Determination of the share of Cd replaced by Zn that sets the band gap of CdTe (zinc blende)

For CdTe (zinc blende), the share of Cd replaced by Zn is varied until the band gap equals 2.27 eV within 0.04 eV. Each run uses PBE0 in VASP. All calculations start from structures relaxed earlier with PBEsol. The settings at which a run can be performed are 0, 25, 50, 75 and 100 %, and no intermediate values are available.

Run 1 is made at 100 %. Result: 2.98 eV. Because the starting setting lies at the edge of the range and its result is too high, the remaining settings all lie on one side. Of these, 75 % is run next and yields 2.71 eV. By a linear estimate through the last two points, the target lies at about 34 %. The next run uses 25 % and yields 2.39 eV. A straight line through the last two runs reaches the target at about 6 %. The nearest available setting is 0 %, which gives 2.25 eV. The run at 0 % gives 2.25 eV, which meets the target of 2.27 eV. The search is complete after four runs.